## Searching crystals that contain tin for a chosen band gap

Our target is a band gap of 0.68 eV, with a tolerance of 0.07 eV, somewhere among 11 crystals that contain tin. We calculate the candidates one by one with r2SCAN+D3(BJ) in VASP 6.6.1. We did not relax the structures with the same method: that step was done with r2SCAN. We already have the mean atomic mass for all candidates, as listed here.

```
candidate     structure  mean atomic mass (u)
SiSn2Pb             R3m                   118
SrSnP            P4/nmm                    79
SiGe2Sn3O12          P2                    40
SnO2           fluorite                    50
Cu4Hg2GeSnS8       Amm2                    69
Sn3N4              P31c                    59
AgSn               P3m1                   113
Ag2SnBr6          Fm-3m                    90
Cs2SnBr6          Fm-3m                    96
Sn3N4             Fd-3m                    59
InCuAu2Sn4         P2/m                   131
```

For crystals that contain tin, earlier results suggest that the band gap is mostly smaller when the mean atomic mass is higher. The choice of candidates follows this trend.

The first candidate is SrSnP, and its band gap comes out as 0.00 eV. That is too low, so the next candidate has a lower mean atomic mass: Sn3N4 (P31c), with 59 u. It gives 0.71 eV. This is the crystal the search was looking for.